**Selecting one of the crystals that contain indium by its band gap**

Among 8 crystals that contain indium, one is sought whose band gap lies within 0.06 eV of 0.51 eV. Each candidate is calculated in turn with AM05 in SIESTA. Values of mean nearest-neighbour distance from earlier calculations are given for all candidates in the table below.

| candidate | structure | mean nearest-neighbour distance (Å) |
|---|---|---|
| AlIn3SbP3 | Cm | 2.53 |
| ScInCdO4 | R3m | 2.12 |
| ScAl2In3N6 | P31m | 1.99 |
| K2InBiI6 | Fm-3m | 3.37 |
| GaInP2 | P-4m2 | 2.43 |
| GaIn10Pb | C2 | 3.24 |
| Sc2AlInN4 | I-4m2 | 2.14 |
| AlInAs2 | R3m | 2.52 |

Among crystals that contain indium, earlier calculations indicate that a larger mean nearest-neighbour distance usually goes with a smaller band gap, and the search is guided accordingly. Candidate 1: Sc2AlInN4. Result: 1.38 eV. The result exceeds the target. The next candidate therefore has a larger mean nearest-neighbour distance: AlIn3SbP3 (2.53 Å), which gives 0.00 eV. Joining the two latest results by a straight line places the target near a mean nearest-neighbour distance of 2.39 Å. GaInP2, with 2.43 Å, is the nearest remaining candidate and yields 1.00 eV. A straight line through the last two results puts the target at a mean nearest-neighbour distance of about 2.48 Å. Of the remaining candidates, AlInAs2 (2.52 Å) comes nearest, and it gives 0.58 eV. Search concluded without a match. On the results so far and the selection rule, the sought crystal should have a mean nearest-neighbour distance between 2.52 Å and 2.53 Å, yet none of the remaining candidates falls within that interval. The closest value obtained was that of AlInAs2, at 0.58 eV.